The question is at which biaxial strain in the (0001) plane the density of ScZnInO4 (R3m) reaches 5.39 g/cm³, within 0.01 g/cm³. Calculations with PBEsol in Quantum ESPRESSO 7.5 provide the answer. Calculations are available only at 0, +0.5, +1 and +1.5 %, so the search is confined to these settings.

Starting at 0 %, the calculation gives 5.48 g/cm³. Because stretching a crystal usually lowers its density, a result that is too high points to the side of the range where +1 % lies, and the run at that setting gave 5.42 g/cm³. A straight line through the last two results reaches the target at about +1.50 %. The nearest available setting is +1.5 %, which gives 5.39 g/cm³. This is close enough to the target of 5.39 g/cm³, and the search ended after three runs.